Among 14 crystals that contain platinum, one is sought whose maximum zone-centre phonon frequency without LO shift equals 2104.67 cm⁻¹ within 20.00 cm⁻¹. The candidates are calculated one after the other with PBEsol in VASP. For each candidate, the mean nearest-neighbour distance has already been calculated. The values are as follows.

| candidate | mean nearest-neighbour distance (Å) |
|---|---|
| Al3CoNiPt (P4mm) | 2.497 |
| PtPb4 (Ccce) | 2.881 |
| Pt2W (Immm) | 2.718 |
| AlPt5P (P4/mmm) | 2.522 |
| AgPtMo2 (Pmm2) | 2.711 |
| NiPt3 (Cu3Au type) | 2.703 |
| RbTlPtI6 (F-43m) | 2.934 |
| PtRhSi (half-Heusler) | 2.426 |
| CaPt (P2_13) | 2.900 |
| Rb2PtF6 (P-3m1) | 2.178 |
| ZrPtSi2 (Pmn2_1) | 2.572 |
| YPtBi (half-Heusler) | 2.879 |
| K2PtH6 (Fm-3m) | 1.918 |
| Co3Pt (Cu3Au type) | 2.549 |

The choice is guided by earlier results for crystals that contain platinum: where the mean nearest-neighbour distance is larger, the maximum zone-centre phonon frequency without LO shift mostly takes a smaller value.

1. The first crystal calculated is CaPt, with a result of 227.70 cm⁻¹.
2. The value is too low. Taking K2PtH6 next, whose mean nearest-neighbour distance is 1.918 Å and thus smaller, gives 2108.35 cm⁻¹.

This crystal therefore satisfies the condition, and the search ends after two runs.